Au (fcc): finding the share of Au replaced by Ag that gives a chosen longitudinal speed of sound

At which share of Au replaced by Ag does the longitudinal speed of sound of Au (fcc) come to 3.721 km/s, within 0.030 km/s? I answered this with PBEsol calculations in VASP 6.6.1. The settings are limited to 0, 25, 50, 75 and 100 %, so any run has to use one of them.

My first run was at 25 %. It gave 3.419 km/s. The value is too low, and one run alone does not show the direction. A second run at 0 % gave 3.284 km/s. The last two runs put the target at about 81 % on a straight line. At 75 %, the nearest available setting, I got 3.728 km/s. Since this lies within the tolerance, no further runs were needed. The search took three runs in total.